Which share of Se replaced by Te gives In4Se3S (single layer) a band gap of 2.04 eV, within 0.02 eV? To find out, we calculate the band gap with r2SCAN in GPAW at several settings. We can carry out runs at 0, 33.3, 66.7 and 100 % and at no other settings.

The first run, at 33.3 %, gives 1.91 eV. The value is too low, but from one run we cannot tell the direction. So we try 100 %, which gives 1.61 eV.

The last two points, joined by a straight line, reach the target at about 4 %. At 0 %, the nearest setting, the result is 2.04 eV. This result lies within the tolerance, which completes the search.